Finding the share of Te replaced by S that gives ZrTe (WC type) the wanted lattice parameter c

Using PBE in the unnamed code, I searched for the share of Te replaced by S at which the lattice parameter c of ZrTe (WC type) equals 3.6040 Å, within a tolerance of 0.0200 Å. Please keep in mind that the runs are restricted to 0, 33.3, 66.7 and 100 %.

A first run at 0 % gave a value of 3.8892 Å. With the extreme setting of the first run giving too high a result, every remaining candidate lay on a single side of it. Of these, 33.3 % was tried next, and the calculation returned 3.7581 Å. On a straight line through the two latest runs, the target falls at about 72 %. The run at 66.7 %, the closest available, gave 3.6124 Å. As this is within the tolerance, no further runs were needed. The search took three runs in total.